# Choice of biaxial strain in the (111) plane for a target minimum direct gap in BaTiO3 (cubic perovskite)

Problem: at which biaxial strain in the (111) plane does the minimum direct gap of BaTiO3 (cubic perovskite) reach 3.693 eV, within 0.003 eV? Calculations with GLLB-SC in GPAW 26.7.0 answer this. The structures used here are those relaxed with PBE. The set of settings for which results can be obtained is limited to -3, -2, -1 and 0 %.

The first run, at -3 %, gives 3.583 eV. The first run, made at the end of the available range, gave too low a value. This leaves the settings on one side only. Of these, -2 % is next, and it yields 3.648 eV. From the last two runs, a straight line puts the target near -1.3 %. Taking the closest setting, -1 %, gives 3.684 eV. The value moved toward the target but did not reach it. Going further, to 0 %, gives 3.700 eV. Result: no setting is within the tolerance. The target 3.693 eV is bracketed by the neighbours -1 % and 0 %, but both miss it. Closest: 0 %, with 3.700 eV. Linear estimate for the target: about -0.4 %.